Task: find the biaxial strain in the (0001) plane at which the minimum direct gap of SrGaSiH (P3m1) reaches 1.41 eV, within 0.03 eV. Calculations use PBE+D3(BJ) in SIESTA. All geometries come from a prior relaxation with PBEsol. Results can be obtained only for -2, -1, 0, +1 and +2 %.

First run, at 0 %: 1.20 eV. That is too low. One run does not show which way to go, so a second run is made at +1 %. It gives 0.95 eV. A linear estimate puts the target near -0.8 %. The run at -1 %, the nearest available, gives 1.33 eV. The change helped but fell short. A run further out, at -2 %, gives 1.41 eV. That meets the target of 1.41 eV within the tolerance. No further runs are needed.